### Crystals of two elements: screening by minimum direct gap

The question here is which of the 10 crystals of two elements comes to a minimum direct gap of 4.85 eV, to within 0.20 eV. Calculations are done one candidate at a time, with G0W0@PBE in VASP. The crystal structures had been relaxed beforehand with r2SCAN+D3(BJ), not with the method used for these calculations.

Each candidate's mean atomic mass, known in advance, is as follows.

\begin{tabular}{lrr}
\hline
candidate & structure & mean atomic mass (u) \\
\hline
H2O & P4\_2nm & 6.00 \\
HfS2 & CdI2 type & 80.87 \\
TiCl4 & P2/c & 37.93 \\
H2S & P4\_2nm & 11.36 \\
AuI & P4\_2/ncm & 161.94 \\
ZrI4 & P-43m & 119.76 \\
HgBr & I4/mmm & 140.25 \\
ZrSe2 & P4\_2/nmc & 83.06 \\
HgI2 & Cmc2\_1 & 151.46 \\
AuBr & P4\_2/ncm & 138.44 \\
\hline
\end{tabular}

Earlier results for crystals of two elements show that those with a higher mean atomic mass mostly have a smaller minimum direct gap, and this guided the choice of candidates.

1. The first candidate is H2O, with a minimum direct gap of 9.07 eV.
2. To bring the value down, a candidate with a higher mean atomic mass is needed. AuBr, whose mean atomic mass is 138.44 u, gives 2.59 eV.
3. On a linear estimate the target corresponds to a mean atomic mass of about 92.25 u. Among those left, ZrSe2 lies closest with 83.06 u. Its result is 1.04 eV.
4. ZrSe2 did not follow the expected tendency and moved away from the target, so mean atomic mass is only a partial guide. Further candidates follow. To bring the value up, a candidate with a lower mean atomic mass is needed. H2S, whose mean atomic mass is 11.36 u, gives 6.88 eV.
5. Taking the last two results as points on a straight line places the target at a mean atomic mass near 36.28 u. With 37.93 u, TiCl4 is the nearest remaining candidate. It gives 4.79 eV.

That matches 4.85 eV closely enough, so the search stops after five runs.